Tuning the volume per atom of Ba2NbFeO6 (P4/mmm) by adjusting the biaxial strain in the (110) plane

The question is simple: for which biaxial strain in the (110) plane does the volume per atom of Ba2NbFeO6 (P4/mmm) come to 13.03 Å³, within a margin of 0.03 Å³? Calculations with AM05 in SIESTA 5.4.2 supply the answer. The calculations can only be run at a fixed set of settings, however: -3, -2, -1 and 0 %.

At 0 %, the starting point, the result is 13.21 Å³.

So far the value is too high. Since stretching a crystal usually gives it more volume, the next setting to try is −1 %, which gives 13.03 Å³. This falls within the tolerance of the target, and the search ends after two runs.